Among 11 crystals that contain magnesium, the question is which has a formation energy of -2.026 eV/atom, within 0.070 eV/atom. To answer it, candidates are calculated in turn with revTPSS in VASP. The table below lists the volume per atom of each candidate, taken from earlier calculations.

```json
[
  {"candidate": "MgSe", "structure": "wurtzite", "volume per atom (Å³)": 26.565},
  {"candidate": "NaMgBi", "structure": "P4/nmm", "volume per atom (Å³)": 28.999},
  {"candidate": "Mg3CdO4", "structure": "Pm-3m", "volume per atom (Å³)": 10.780},
  {"candidate": "Mg3TeO2", "structure": "P-3m1", "volume per atom (Å³)": 14.453},
  {"candidate": "Mg4ZrSi2SnN8", "structure": "P1", "volume per atom (Å³)": 12.398},
  {"candidate": "Mg2PBr", "structure": "P-6m2", "volume per atom (Å³)": 24.709},
  {"candidate": "MgSe", "structure": "zinc blende", "volume per atom (Å³)": 26.561},
  {"candidate": "Mg3SO2", "structure": "P-3m1", "volume per atom (Å³)": 12.020},
  {"candidate": "MgScAg2", "structure": "Heusler", "volume per atom (Å³)": 18.599},
  {"candidate": "Mg3SeO2", "structure": "P-3m1", "volume per atom (Å³)": 12.875},
  {"candidate": "Mg2NbAlO6", "structure": "Fm-3m", "volume per atom (Å³)": 11.112}
]
```

For crystals that contain magnesium, previous results suggest a simple guide: where the volume per atom is larger, the formation energy is mostly higher as well. The candidates are picked with this in mind.

1. For Mg3CdO4, the first candidate, the calculated formation energy is -2.228 eV/atom.
2. The value is too low. A larger volume per atom should help, so Mg3SeO2 (12.875 Å³) is next. Its result is -1.999 eV/atom.

The search ends with this crystal, after two runs.